Which of 15 crystals that contain boron has a volume per atom of 9.758 Å³, within 0.400 Å³? We calculate the volume per atom with SevenNet-0 in SevenNet 0.13.0, one candidate at a time.

The table lists the mean atomic mass of each candidate, which we already know.

```
candidate  structure  mean atomic mass (u)
W2B           I4/mcm                 126.2
BN          wurtzite                  12.4
MoB         I4_1/amd                  53.4
Ta3B2         P4/mbm                 112.9
InBN2          P-4m2                  38.4
FeNiB2         I-4m2                  34.0
MoB2        P6_3/mmc                  39.2
GaBP2          P-4m2                  35.6
AlB2          P6/mmm                  16.2
FeNi3B4           Cm                  34.4
ScHfB4          Immm                  44.4
InB3As4        P-43m                  55.9
GaBSb2          P3m1                  81.0
Fe2B          I4/mcm                  40.8
Ta8Nb2B5        C2/m                 112.5
```

For crystals that contain boron, earlier results link a higher mean atomic mass to a larger volume per atom in most cases. We let this steer the search.

1. The first candidate is Ta3B2. It gives 12.751 Å³.
2. We need a lower value, so we choose GaBSb2, with a lower mean atomic mass of 81.0 u. Its result is 22.961 Å³.
3. Contrary to the rule of thumb, GaBSb2 takes us further from the target. Clearly, the mean atomic mass is not all that counts. We need a lower value, so we choose BN, with a lower mean atomic mass of 12.4 u. Its result is 5.972 Å³.
4. Joining the last two results with a straight line, we expect the target near a mean atomic mass of 27.7 u. The nearest candidate left is FeNiB2, with 34.0 u. It yields 8.053 Å³.
5. We fit a straight line to the last two results and read off a mean atomic mass of about 51.7 u. Next is MoB, whose mean atomic mass of 53.4 u is closest. It gives 10.489 Å³.
6. Linear estimate: a mean atomic mass of about 47.6 u. Among the remaining crystals, ScHfB4 (44.4 u) comes nearest, and its result is 9.989 Å³.

This is the crystal we are looking for, so the search stops here.